Adjusting strain along [001] under uniaxial stress to reach a target maximum atomic spin moment for NbMoO5 (Amm2)

We sought the strain along [001] under uniaxial stress at which the maximum atomic spin moment of NbMoO5 (Amm2) reaches 0.40 μB, within 0.01 μB, using PBE calculations in CP2K. Runs are available at -1.5, -1, -0.5 and 0 % and at no other settings.

The initial setting of 0 % results in 0.38 μB.

Since the first run was made at an extreme setting and the value obtained was too low, the remaining settings all lie on one side. Of these, -1 % is the next, and it gives 0.56 μB.

The target therefore lies between the results at -1 % and 0 %, so -0.5 %, which lies between them, was tried next. It gives 0.44 μB.

Between the neighbouring settings -0.5 % and 0 % the result passes through the target of 0.40 μB, but neither setting itself comes within the tolerance. The best available result is therefore that for 0 %, 0.38 μB. On a linear interpolation, the target corresponds to about -0.17 %.